Selecting one of the crystals that contain aluminium by its maximum zone-centre phonon frequency without LO shift

The search looks among 10 crystals that contain aluminium for one with a maximum zone-centre phonon frequency without LO shift of 300 cm⁻¹, within 20 cm⁻¹. Each candidate is calculated in turn with SevenNet-0 in SevenNet 0.13.0. The volume per atom of every candidate is known from earlier calculations. It is listed in the following table.

\begin{tabular}{lrr}
\hline
candidate & structure & volume per atom (Å³) \\
\hline
CsLaAl2Ge2 & Pmm2 & 27.28 \\
AlIn2SbAs2 & P3m1 & 29.61 \\
LuScAl2O6 & R32 & 9.89 \\
LaAl3Hg & I4mm & 22.15 \\
ScZnAlO4 & R3m & 11.15 \\
Al4Ni3Ru & P4/mmm & 12.46 \\
Al2CoPtRu2 & P4mm & 13.48 \\
InAlSb2 & P3m1 & 33.25 \\
AlGaCu2O4 & Imm2 & 10.80 \\
AlB5Sb6 & Cm & 19.75 \\
\hline
\end{tabular}

The search was guided by earlier results for crystals that contain aluminium. In these, the maximum zone-centre phonon frequency without LO shift is mostly lower where the volume per atom is larger.

The first candidate is ScZnAlO4. Its maximum zone-centre phonon frequency without LO shift is 674 cm⁻¹. The result is too high. The next crystal, CsLaAl2Ge2, has a larger volume per atom of 27.28 Å³. It yields 316 cm⁻¹. This is the crystal that was looked for. No further crystals were checked.